## The strain normal to the plane of C (diamond) as a function of biaxial strain in the (001) plane: locating the target

The question for C (diamond) is at which biaxial strain in the (001) plane its strain normal to the plane reaches 0.665 %, within 0.060 %. We are answering it with PET-OMAD-S+D3(BJ) calculations in UPET. Runs are only possible at -2, -1, +1 and +2 %.

First up is the run at +2 %, which gives -0.507 %. Our current value is too low, and a crystal that is stretched in a plane usually gets thinner across it. That tells us which side to search, so the next setting was -1 %, giving 0.325 %. Following a straight line through the last two runs, the target should be near -2.2 %. At -2 %, the nearest setting available, we get 0.627 %. This is close enough to the target of 0.665 %, and we stop after three runs.